At which biaxial strain in the (0001) plane does AlN (wurtzite) have a band gap of 4.1 eV, within 0.1 eV? To find out, we run LDA (VWN) calculations in FLEUR MaX-R8.1 at several settings. The geometries were taken from an earlier relaxation with PBEsol, a method different from the one used here. Here the available settings are 0, +1.5, +3 and +4.5 %, and results exist for no others.

The search opens with a run at +1.5 %, which gives 3.9 eV. Since the result is too low and a single point gives no direction, a second run at +4.5 % is needed. It yields 3.3 eV. Drawing a straight line through the last two results, we expect the target near +0.5 %. We therefore run at 0 %, the closest available setting, and obtain 4.2 eV. This meets the target of 4.1 eV within the tolerance, which ends the search.